# Finding the biaxial strain in the (0001) plane that gives ZnCdSeS (P3m1) a target density

We look for the biaxial strain in the (0001) plane that brings the density of ZnCdSeS (P3m1) to 5.21 g/cm³, allowing a deviation of 0.01 g/cm³. Each run uses Stillinger-Weber in LAMMPS. The available settings are -3, -2, -1 and 0 %, and no other values can be run.

At −3 %, the first calculation gives 5.32 g/cm³.

It is known that stretching a crystal usually lowers its density. Since the value so far is too high, this points the search toward −2 %, and that setting gives 5.25 g/cm³.

A linear estimate based on the last two runs gives about −1.4 %. Running at the nearest setting, −1 %, yields 5.19 g/cm³.

The settings −2 % and −1 % are neighbours, and the target of 5.21 g/cm³ lies between their results, but neither result is within the tolerance. The closer of the two is −1 %, with 5.19 g/cm³. A straight line between the two results reaches the target at about −1.3 %.